A search for a target volume per atom of WGe2 (I4/mmm) by adjusting the strain along [001] under uniaxial stress

At which strain along [001] under uniaxial stress does the volume per atom of WGe2 (I4/mmm) come to 14.789 Å³, within 0.010 Å³? This is answered with calculations using PBEsol in VASP 6.6.1. At settings other than -1.5, -0.75, 0, +0.75 and +1.5 %, no runs could be done.

A first run at 0 % results in 14.929 Å³. Up to this point the value was too high. It is known that stretching a crystal usually gives it more volume, so the search moved to -0.75 % and obtained 14.862 Å³. From a straight line through the last two runs, the target should be reached near -1.57 %. The run at -1.5 %, the nearest available setting, gives 14.795 Å³. The difference from the target is within the tolerance, and the search was complete after three runs.

All of these runs are collected in the following table in the order they were carried out.

```
strain (%)  volume per atom (Å³)
0                         14.929
-0.75                     14.862
-1.5                      14.795
```